On the biaxial strain in the (0001) plane required for a given volume per atom in La (hcp)

Using UPET and PET-OMat-S, a series of runs was performed on La (hcp) to locate the biaxial strain in the (0001) plane at which its volume per atom equals 38.1 Å³ within 0.1 Å³. The setting may take the values -0.8, 0, +0.8 and +1.6 % and no others.

The first run, at 0 %, gives 37.6 Å³.

The result up to this point is too low. Given that stretching a crystal usually gives it more volume, the setting +0.8 % is taken next, and it gives 38.0 Å³. This agrees with the target of 38.1 Å³ within the tolerance, and the search ends after two runs.